Pressure needed for a given lattice parameter b in H4CSN2 (Pnma)

At what pressure is the lattice parameter b of H4CSN2 (Pnma) equal to 7.850 Å, within 0.030 Å? PET-OMat-S+D3(BJ) calculations in UPET 0.3.1 give the answer. The search is limited to 0, 2, 4, 6 and 8 GPa, as runs at other settings are not possible.

At 0 GPa the result is 8.389 Å. So far the result is too high. Because pressure usually shortens the lattice parameters, the search moves to 2 GPa, which gives 8.138 Å.

A linear estimate from the last two runs puts the target near 4.3 GPa. The closest setting, 4 GPa, gives 7.967 Å. A straight line through the last two runs reaches the target at about 5.4 GPa. The nearest available setting is 6 GPa, which gives 7.852 Å. This meets the target of 7.850 Å within the tolerance, and the search ends after four runs.